## Control of the lattice parameter b of FeNi (Fmmm) by the share of Ni replaced by Cu

The lattice parameter b of FeNi (Fmmm) should reach 7.1774 Å, within 0.0020 Å. The share of Ni replaced by Cu needed for this is found from EAM calculations in LAMMPS. Calculations are available only at the following settings: 0, 6.25, 12.5 and 25 %.

A first run is made at 0 %. It gives 7.1417 Å. Because the first setting lay at the limit of the range and the value came out too low, only one side is left to search. The run at 12.5 % gives 7.1550 Å. Still short of the target, the next run goes further, to 25 %, and yields 7.1765 Å. This is within the tolerance, which ends the search after three runs.